This section describes a search among 12 films with (110) faces that contain nitrogen for a work function of 2.13 eV, with a tolerance of 0.09 eV. Calculations are performed with PBE in GPAW, one candidate at a time.

Earlier calculations provide the mean nearest-neighbour distance for each candidate. These values are collected below.

```json
[
  {"candidate": "WMoN2(110)", "crystal structure": "I4mm", "film": "4.0 Å", "mean nearest-neighbour distance (Å)": 1.9849},
  {"candidate": "B2SbN(110)", "crystal structure": "–", "film": "8 Å, N at the surface", "mean nearest-neighbour distance (Å)": 1.7319},
  {"candidate": "ZrHfN2(110)", "crystal structure": "P4/mmm", "film": "9.1 Å", "mean nearest-neighbour distance (Å)": 2.1977},
  {"candidate": "Al5As3N2(110)", "crystal structure": "–", "film": "10 Å, N at the surface", "mean nearest-neighbour distance (Å)": 2.1770},
  {"candidate": "AlN(110)", "crystal structure": "rock salt", "film": "4.3 Å", "mean nearest-neighbour distance (Å)": 2.0008},
  {"candidate": "V2CN(110)", "crystal structure": "P4/mmm", "film": "4.1 Å", "mean nearest-neighbour distance (Å)": 1.9989},
  {"candidate": "Ti2CN(110)", "crystal structure": "P4/mmm", "film": "4.3 Å", "mean nearest-neighbour distance (Å)": 2.0753},
  {"candidate": "HfNbCN(110)", "crystal structure": "P4/mmm", "film": "4.5 Å", "mean nearest-neighbour distance (Å)": 2.1591},
  {"candidate": "Ti2N(110)", "crystal structure": "I4_1/amd", "film": "5.9 Å", "mean nearest-neighbour distance (Å)": 1.9883},
  {"candidate": "CoN(110)", "crystal structure": "zinc blende", "film": "9.0 Å", "mean nearest-neighbour distance (Å)": 1.8017},
  {"candidate": "TiN(110)", "crystal structure": "rock salt", "film": "7.5 Å", "mean nearest-neighbour distance (Å)": 2.0296},
  {"candidate": "HfN(110)", "crystal structure": "rock salt", "film": "11.3 Å", "mean nearest-neighbour distance (Å)": 2.2180}
]
```

Candidates are selected using a trend found in earlier results for films with (110) faces that contain nitrogen: those with a larger mean nearest-neighbour distance mostly have a smaller work function.

The search starts with V2CN(110), which gives 3.71 eV. This result is above the target, so a crystal with a larger mean nearest-neighbour distance is taken next: ZrHfN2(110), whose mean nearest-neighbour distance is 2.1977 Å. It gives 2.17 eV. This is within the tolerance around the target of 2.13 eV, so this crystal is the one sought. The search is ended after two runs.